A Debye temperature of 702.97 K, to within 20.00 K, is sought among 11 crystals of three elements. One candidate at a time is calculated with PBEsol in VASP 6.6.1. The volume per atom of each candidate is known from earlier calculations and is listed in the following table.

```
candidate  structure  volume per atom (Å³)
Mg4Se3S         P3m1                 25.19
SiGe2Sn3        P3m1                 28.06
Sc3In2N5        Immm                 11.76
In4AsP3        P-4m2                 26.08
AlCuPt          P3m1                 13.85
BeHgS2        P6_3mc                 19.22
ZnPbS2          R-3m                 20.35
Mg2Ni3B         R-3m                 11.44
W3Mo2C5        P-6m2                 10.27
NiRuSi2       P4/mmm                 11.66
InPO4         P3_121                 14.04
```

Among crystals of three elements, those with a larger volume per atom have mostly been found to have a lower Debye temperature. The choice is guided accordingly. For In4AsP3, the first candidate, a Debye temperature of 278.76 K is calculated. The value falls short of the target. Next, W3Mo2C5 is chosen for its smaller volume per atom (10.27 Å³), and 709.28 K is obtained. This is the crystal that was sought, and the search ends after two runs.